**Selection of a crystal from sheets that contain sulfur by its ionisation energy**

Target: an ionisation energy of 7.339 eV, within 0.090 eV. Candidates: 13 sheets that contain sulfur. Each is calculated in turn with HSE06+D3 in VASP. Known values of the band gap from earlier calculations are listed for all candidates.

| candidate | form | band gap (eV) |
|---|---|---|
| ZrS3 | 2 layers | 2.0 |
| PdPt3S8 | 2 layers | 1.5 |
| ZrHf4S10 | 2 layers | 2.0 |
| As2Te2S | 3 layers | 1.2 |
| V2Pd3S8 | 3 layers | 2.3 |
| SbS2 | 2 layers | 2.0 |
| InS | 4 layers | 2.0 |
| SiS2 | turned 180°, S over S | 2.2 |
| SiS | 4 layers | 0.9 |
| Hf2TiSe4S2 | single layer | 1.0 |
| InSbS | 4 layers | 1.8 |
| SnS2 | 3 layers | 2.4 |
| WMoS4 | single layer | 2.3 |

Guide for the search: earlier results for sheets that contain sulfur. In these, the ionisation energy is mostly higher where the band gap is larger.

The first calculation is for SiS. The result is 5.370 eV. Since the value is too low, SiS2 follows. Its band gap of 2.2 eV is larger. The calculation gives 7.015 eV. The result falls short. The search moves to a larger band gap. The candidate is SnS2, at 2.4 eV. The result is 7.376 eV. This crystal matches the target of 7.339 eV. The search is complete after three runs.